This search looks for a crystal among 9 crystals that contain gallium whose band gap comes to 3.090 eV, to within 0.100 eV. Each is calculated in turn with HSE06 in VASP. The crystal structures used here had been relaxed with PBE.

Candidates with their known mean atomic mass:

```
candidate          mean atomic mass (u)
AlGaWO6 (P-42_1m)                 41.84
Ga4BiAs3 (P-4m2)                  89.08
LaYGa2O6 (R32)                    46.33
GaAlSb2 (F-43m)                   85.06
GaInB2N4 (P-42m)                  32.77
Al2GaAs2N (P3m1)                  47.92
GaN (wurtzite)                    41.87
Y3Sc2GaN6 (P3m1)                  42.53
GaIn3P4 (R3m)                     67.26
```

For crystals that contain gallium, a higher mean atomic mass has mostly gone with a smaller band gap in earlier results. That trend steers the selection. First candidate: Al2GaAs2N. Band gap: 0.000 eV. The result is below target, so AlGaWO6, with a lower mean atomic mass of 41.84 u, is next. It gives 2.620 eV. This lies below the target. A crystal with a lower mean atomic mass is tried next: GaInB2N4, at 32.77 u. The result is 3.063 eV. Match found after three runs: this is the crystal that was sought.